This memo sets out a search for the biaxial strain in the (001) plane giving ZnTe (zinc blende) a density of 5.683 g/cm³ within 0.009 g/cm³, using rSCAN calculations in GPAW 26.7.0. Only the settings -0.8, 0, +0.8 and +1.6 % are available for calculation.

At -0.8 % the result is 5.705 g/cm³.

The result stands too high, and stretching a crystal usually lowers its density. On that basis 0 % is chosen next and gives 5.662 g/cm³. No setting meets the tolerance. The target of 5.683 g/cm³ lies between the results for -0.8 % and 0 %, which are neighbouring settings, but neither is close enough. The nearer is 0 %, at 5.662 g/cm³. A straight line between the two results reaches the target at about -0.39 %.